# A target minimum direct gap among crystals that contain germanium

Which of 9 crystals that contain germanium has a minimum direct gap of 0.64 eV, within 0.07 eV? Candidates are calculated one at a time with HSE12 using VASP. The crystal structures were relaxed with HSE06 before these calculations.

The mean atomic masses of all candidates are known in advance. They are shown below.

| candidate | structure | mean atomic mass (u) |
|---|---|---|
| Ge2Bi2Te5 | Cm | 133.47 |
| CdCu2GeSe2S2 | C2 | 66.77 |
| Ge2Bi2S5 | Cm | 80.39 |
| CaCu2GeSe2S2 | C2 | 57.73 |
| MgCu2GeSe2S2 | C2 | 55.76 |
| Ge2Bi2Se5 | Cm | 106.45 |
| Cu2GePbSe2S2 | C2 | 78.62 |
| ZnCu2GeSe2S2 | C2 | 60.90 |
| GeTe | R3m | 100.11 |

Candidates are chosen with one trend in mind. In earlier results for crystals that contain germanium, those with a higher mean atomic mass mostly show a smaller minimum direct gap. First, Cu2GePbSe2S2 is calculated. It gives 2.58 eV. The value is too high. The next crystal, Ge2Bi2Te5, has a higher mean atomic mass of 133.47 u. The result is 0.67 eV. This crystal reaches 0.64 eV within the tolerance. The search stops here.